Target: a density of 6.091 g/cm³ ± 0.020 g/cm³ for Li2HfO3 (C2/m). Setting varied: biaxial strain in the (001) plane. Method: PBEsol in SIESTA. Runs are available only at 0, +1, +2 and +3 %.

We begin at 0 % and obtain 6.301 g/cm³.

The last result is too high. Given that stretching a crystal usually lowers its density, the search continues with +2 %. The result there is 6.095 g/cm³. The value falls inside the tolerance, and the search ends here.